This search looks for the biaxial strain in the (0001) plane at which the volume per atom of CoNiRuSi6 (P3m1) comes to 13.734 Å³, within 0.020 Å³. Each run uses MACE-MPA-0 in MACE 0.3.16. Only the values -1.5, -0.75, 0, +0.75 and +1.5 % can be sampled in the calculations.

The first run, at 0 %, gives 13.817 Å³. The value so far is too high. We know that stretching a crystal usually gives it more volume. The next run therefore used -0.75 %. It gave 13.729 Å³. The value is within the tolerance. No further runs are needed. The search took two runs.